Calculations with PBEsol in VASP 6.6.1 determine the pressure that brings the lattice parameter c of SrHfAl2O6 (P4/mmm) to 7.25 Å within 0.01 Å. The available settings are limited to 0, 5, 10 and 15 GPa.

At 0 GPa: 7.36 Å. 5 GPa comes next, because the value is too high and pressure usually shortens the lattice parameters. It yields 7.30 Å. By a straight line through the last two runs, the target lies at about 9.2 GPa. Run at 10 GPa, the nearest available: 7.25 Å. This meets the target: 7.25 Å at 10 GPa, reached in three runs.

The table lists every run in the order performed.

<table>
<tr><th>pressure (GPa)</th><th>c (Å)</th></tr>
<tr><td>0</td><td>7.36</td></tr>
<tr><td>5</td><td>7.30</td></tr>
<tr><td>10</td><td>7.25</td></tr>
</table>